Setting the volume per atom of SiGe (Pmna) by way of the biaxial strain in the (001) plane

At which biaxial strain in the (001) plane does the volume per atom of SiGe (Pmna) reach 21.17 Å³, within 0.04 Å³? Calculations with PET-MAD-S 1.6 in UPET 0.3.1 should answer this. Keep in mind that runs are restricted to -3, -2, -1 and 0 %.

We start at 0 % and get 21.42 Å³. We are too high at the moment. Since stretching a crystal usually gives it more volume, -1 % is the sensible next step. It comes out at 21.18 Å³. This meets the target, and we stop.